The question here was which of the 8 crystals of three elements reaches a minimum optical phonon frequency of 31.30 cm⁻¹ to within 3.00 cm⁻¹. I used PET-OMat-S in UPET and calculated the candidates one after the other. The following table shows the bulk modulus of the candidates, as known from earlier calculations.

```
candidate  structure  bulk modulus (GPa)
CrMoC2      P6_3/mmc               348.6
Nb5VN3            Cm               236.8
TiCrN           Cmmm               205.4
Hf5NbN6         P2/m               256.3
Fe3CoPt8        P2/m               187.1
Al4RhIr3       Im-3m               218.5
Si6Ge5Sn5         Cm                53.8
NiRuSi2         P4mm               195.1
```

Among crystals of three elements, a higher bulk modulus mostly goes with a higher minimum optical phonon frequency, according to earlier results. This helped me decide which candidate to try.

1. I started with Fe3CoPt8, which gave 61.84 cm⁻¹.
2. Because the result was too high, I looked for a lower bulk modulus and chose Si6Ge5Sn5 at 53.8 GPa. I got 31.62 cm⁻¹.

This crystal is the one I was looking for, so the search ended there.